The task is to find the share of B replaced by Al at which the mean nearest-neighbour distance of BSb (zinc blende) reaches 2.69 Å, within 0.02 Å. Each run is a MACE-MPA-0 calculation in MACE 0.3.16. Calculations can be performed at 0, 25, 50, 75 and 100 % only.

The initial run is made at 50 % and gives 2.42 Å. This is too low, and one run does not show which way to go. A second run at 0 % gives 2.30 Å.

Since the last step led away from the target, the next run goes to the other side, at 75 %, and yields 2.49 Å. The last step went the right way but not far enough. The next run goes further, to 100 %, and gives 2.69 Å. The target of 2.69 Å is met within the tolerance after four runs.